This search aims to identify, among 10 crystals of space group R-3m that contain oxygen, one whose formation energy equals -1.72 eV/atom within 0.08 eV/atom. The formation energy of each candidate is computed individually with RPA@r2SCAN in VASP 6.6.1. The crystal structures had been relaxed with r2SCAN beforehand.

The mean atomic mass is already known for each candidate and is listed in the following table.

| candidate | mean atomic mass (u) |
|---|---|
| YCuO2 | 46.11 |
| NiAuO2 | 71.92 |
| ZnPtO2 | 73.11 |
| CoCuO2 | 38.62 |
| TaGaO2 | 70.67 |
| CuPtO2 | 72.66 |
| MnPtO2 | 70.50 |
| NbGaO2 | 48.66 |
| GaAgO2 | 52.40 |
| SrCaO2 | 39.92 |

Earlier results show a trend for crystals of space group R-3m that contain oxygen: those with a higher mean atomic mass mostly have a higher formation energy. Candidates are chosen with this in mind.

The first crystal taken up is ZnPtO2, and its formation energy is found to be -0.83 eV/atom.

This is above the target, so a crystal with a lower mean atomic mass is taken next. The choice is GaAgO2, whose mean atomic mass is 52.40 u, and it gives -1.43 eV/atom.

On a linear estimate from the last two results, the target corresponds to a mean atomic mass of about 42.39 u. The nearest remaining candidate is SrCaO2, with 39.92 u. It gives -3.11 eV/atom.

A linear estimate through the last two points indicates a mean atomic mass of about 50.25 u for the target. The remaining candidate nearest to this is NbGaO2, at 48.66 u, which gives -1.76 eV/atom.

This result, -1.76 eV/atom for NbGaO2, satisfies the target, and the search concludes.